Determination of the thickness of a film with (11-20) faces that yields a target band gap in Cs2O (R-3m)

The target is a band gap of 0.92 eV for Cs2O (R-3m), within 0.01 eV. The corresponding thickness of a film with (11-20) faces is located by a sequence of PBEsol calculations in GPAW. Only the settings 4.1, 6.2, 8.2 and 10.3 Å are accessible to the calculations.

The search begins at 8.2 Å, where the value is 0.84 eV. This is below the target. To establish which way the value changes, a second run is made at 10.3 Å, with the result 0.83 eV. The last step went in the wrong direction, so the next run is made at 6.2 Å, on the other side. It gives 0.86 eV. The value moved towards the target but not far enough. Continuing in the same direction, the run at 4.1 Å gives 0.92 eV. The result is within the tolerance, so the search is complete after four runs.